# Target bulk modulus in crystals that contain phosphorus

The task is to identify which of 16 crystals that contain phosphorus has a bulk modulus within 3.00 GPa of 64.56 GPa, calculating the bulk modulus with PET-OMAD-S in UPET 0.3.1 for one candidate at a time.

The table below lists the formation energy of every candidate, taken from earlier calculations.

<table>
<tr><th>candidate</th><th>structure</th><th>formation energy (eV/atom)</th></tr>
<tr><td>AlGaIn8As4P6</td><td>P1</td><td>-0.2347</td></tr>
<tr><td>GaBiSbP</td><td>Pmm2</td><td>0.0830</td></tr>
<tr><td>Nb2AsP</td><td>Pmm2</td><td>-0.9132</td></tr>
<tr><td>Al5In2P7</td><td>R3m</td><td>-0.4441</td></tr>
<tr><td>In2AsP</td><td>Imm2</td><td>-0.0302</td></tr>
<tr><td>InP</td><td>NiAs type</td><td>0.0416</td></tr>
<tr><td>Al4SbAsP2</td><td>I-42m</td><td>-0.3864</td></tr>
<tr><td>Al4Sb3P</td><td>Pmm2</td><td>-0.1982</td></tr>
<tr><td>In2B2Sb3P</td><td>P3m1</td><td>0.2755</td></tr>
<tr><td>InB4P5</td><td>Cm</td><td>-0.1944</td></tr>
<tr><td>Al4InP5</td><td>R3m</td><td>-0.4795</td></tr>
<tr><td>Ga4Cu2P2Se3S</td><td>C2</td><td>-0.4631</td></tr>
<tr><td>Al3As2P</td><td>P3m1</td><td>-0.4710</td></tr>
<tr><td>Al5GaAs2P4</td><td>Pm</td><td>-0.4933</td></tr>
<tr><td>AlGa2As2P</td><td>Cm</td><td>-0.3792</td></tr>
<tr><td>Al3GaSb3P</td><td>Pm</td><td>-0.1794</td></tr>
</table>

Among crystals that contain phosphorus, a higher formation energy has mostly gone with a lower bulk modulus in earlier results, and the search uses this as a guide.

1. First, Al5GaAs2P4 is calculated. Its bulk modulus is 76.70 GPa.
2. Since the value is above the target, the next candidate has a higher formation energy: AlGa2As2P at -0.3792 eV/atom, giving 69.85 GPa.
3. The last two results, on a straight line, place the target near a formation energy of -0.2911 eV/atom. We take AlGaIn8As4P6, the closest of the rest at -0.2347 eV/atom, and obtain 62.03 GPa.

This value matches the target of 64.56 GPa within the tolerance, so the search ends with this crystal.